### Locating a given effective electron mass among crystals that contain gallium

The aim was to find which of 13 crystals that contain gallium had an effective electron mass of 0.059 mₑ, within 0.010 mₑ. The effective electron mass was calculated with GLLB-SC in GPAW for one candidate at a time. The crystal structures had been relaxed beforehand with PBEsol. Earlier calculations had already provided the minimum direct gap for each candidate, as shown below.

| candidate | structure | minimum direct gap (eV) |
|---|---|---|
| GaAlSb2 | R3m | 0.7 |
| Al2GaAsP2 | P3m1 | 2.7 |
| ScGaN2 | P-4m2 | 4.3 |
| ScGaN2 | P3m1 | 3.9 |
| GaAl3As4 | P-43m | 2.1 |
| Ga3InP4 | Cm | 2.1 |
| Al2Ga5InN8 | I-4m2 | 3.0 |
| Al2GaN3 | I-4m2 | 5.1 |
| Al3GaP4 | P-43m | 2.8 |
| GaAgTe2 | I-42d | 0.8 |
| Ga2AsP | Cm | 1.6 |
| Al2GaN3 | P3m1 | 4.8 |
| GaAlN2 | Pmn2_1 | 4.7 |

Among crystals that contain gallium, a larger minimum direct gap had been found mostly to go with a larger effective electron mass in earlier results. The search made use of this trend.

1. Starting with Ga3InP4, the calculation gave 0.155 mₑ.
2. The value lay above the target, so the search moved to a smaller minimum direct gap. For GaAgTe2, with 0.8 eV, the calculation gave 0.063 mₑ.

The value agreed with the target of 0.059 mₑ, so this crystal was taken as the one sought.